Among 11 crystals that contain lanthanum, one with a mean nearest-neighbour distance of 2.21 Å, within 0.04 Å, is sought. Calculations with r2SCAN in VASP are run one candidate at a time. The mean atomic mass is known for all candidates. It is listed below.

| candidate | mean atomic mass (u) |
|---|---|
| La2Pd4AsP3 (Amm2) | 87.13 |
| NaLaHfSnO6 (F-43m) | 55.51 |
| La2S3 (P-3m1) | 74.80 |
| La3Ga2InPt3 (Amm2) | 139.58 |
| La2TeS2 (P-3m1) | 93.91 |
| LaTa2AlS8 (C2) | 65.36 |
| LaFeCo (Imma) | 84.56 |
| KLaHf2O6 (Amm2) | 63.10 |
| LaCO (C2/m) | 55.64 |
| La5Sn3I (P6_3/mcm) | 130.84 |
| LaAl2BiO6 (P4/nbm) | 49.78 |

We choose candidates using a trend in earlier results for crystals that contain lanthanum. In these, the mean nearest-neighbour distance is mostly larger when the mean atomic mass is higher.

First, La5Sn3I is calculated. The result is 3.33 Å. The result is above the target. The next choice is LaAl2BiO6, with a lower mean atomic mass of 49.78 u. It gives 2.02 Å. A linear estimate from the last two results gives a mean atomic mass of about 61.54 u. The closest remaining candidate is KLaHf2O6, at 63.10 u. It gives 2.19 Å. This crystal is the one we looked for. The search ends here.